This search covers 10 crystals of space group R-3m that contain nitrogen and looks for a c-axis phonon-limited resistivity at 300 K of 13.78 μΩ cm within 0.50 μΩ cm, using r2SCAN as implemented in the unnamed code for one candidate after another. Before starting, it helps to have the Fermi velocity of each candidate at hand. These values come from earlier calculations:

```
candidate  mean Fermi velocity (×10⁵ m/s)
YZrN2                                 8.4
Ti2AlN                                3.5
LaZrN2                                7.4
HfTiN2                                6.5
Hf2CN                                 9.4
ScZrN2                                8.2
YHfN2                                 9.1
Zn2InN                                5.9
ScTiN2                                5.8
ScHfN2                                8.8
```

A useful guide for crystals of space group R-3m that contain nitrogen: in earlier results, a higher Fermi velocity mostly came with a lower c-axis phonon-limited resistivity at 300 K. We choose candidates with this in mind. Our first calculation is for YHfN2: 11.33 μΩ cm. The result is below the target. We move to a lower Fermi velocity and pick ScHfN2 (8.8 ×10⁵ m/s), which gives 10.89 μΩ cm. The result for ScHfN2 moved away from the target, against the rule of thumb, so the Fermi velocity is not all that counts. We carry on with the search. Since we fell short, we look for a lower Fermi velocity. YZrN2, at 8.4 ×10⁵ m/s, gives 13.00 μΩ cm. Fitting a straight line to the last two results gives an estimated Fermi velocity of 8.3 ×10⁵ m/s. ScZrN2, at 8.2 ×10⁵ m/s, is the best match left. It yields 14.06 μΩ cm. The result lies within the tolerance, so this crystal is the one we wanted.